Among 11 crystals that contain palladium, we want the one whose longitudinal speed of sound lies within 0.100 km/s of 6.261 km/s. We calculate the longitudinal speed of sound for one candidate at a time with MACE-MPA-0, using MACE 0.3.16. The candidates and their known mean atomic mass are listed below.

| candidate | mean atomic mass (u) |
|---|---|
| Ni7PdSi8 (Cm) | 46.37 |
| MnPd3 (Cu3Au type) | 93.55 |
| PdPtSiGe (Pmc2_1) | 100.55 |
| Co2Ni4PdPt (Pmmm) | 81.77 |
| Al2Pd9Ge (P4/mmm) | 90.36 |
| Pd4Se3O (I-42m) | 84.82 |
| Co3PdRuSi10 (Imm2) | 44.34 |
| NiPdIr2Si3Ge (Pm) | 88.30 |
| NiPdRu2Si4 (Pm) | 59.95 |
| Fe4NiPd2Pt (C2/m) | 86.25 |
| Rb2Pd3Te4 (Fddd) | 111.18 |

For crystals that contain palladium, previous results indicate that the longitudinal speed of sound mostly falls as the mean atomic mass rises: a higher mean atomic mass tends to mean a lower longitudinal speed of sound. The choice of candidate follows this trend.

First up is PdPtSiGe, with a calculated longitudinal speed of sound of 4.459 km/s.

The result falls short, so we pick NiPdRu2Si4, with a lower mean atomic mass of 59.95 u. Its result is 6.294 km/s.

That meets the requirement, and this crystal is the one the search was after. The search took two runs.